Calculations with r2SCAN, run in VASP, are used to locate the strain along [11-20] under uniaxial stress at which the volume per atom of TaSi3C4 (P3m1) comes to 11.49 Å³, with a tolerance of 0.02 Å³. Calculations are available at -3, -1.5, 0, +1.5 and +3 % and at no other settings.

We begin at -3 %, where the calculation yields 11.04 Å³. With the current result too low, the next step follows from the fact that stretching a crystal usually gives it more volume. That step is 0 %, and its value is 11.27 Å³. Drawing a straight line through the two latest points, one expects the target at roughly +2.9 %. At +3 %, the nearest setting available, the calculation gives 11.49 Å³. That is close enough to the target of 11.49 Å³, so no further run is needed.